# Search over share of Li replaced by Ag for a target density of Li (fcc)

Calculations with PBEsol in VASP 6.6.1 were used to find at which share of Li replaced by Ag the density of Li (fcc) came to 0.4 g/cm³, within 0.5 g/cm³. Only 0, 25, 50, 75 and 100 % were available as settings for the runs.

The first calculation was done at 100 % and gave 10.8 g/cm³.
Because the first run had already used an extreme setting and its value was too high, the search could only move in one direction. The next run used 50 %, which gave 6.4 g/cm³.
This moved toward the target without reaching it, so the search continued in the same direction to 25 %, which gave 3.3 g/cm³.
From the last two runs, a linear estimate placed the target near 2 %. The closest setting that could be used was 0 %, where the value was 0.6 g/cm³.
The target of 0.4 g/cm³ was reached at 0 %, with 0.6 g/cm³, after four runs.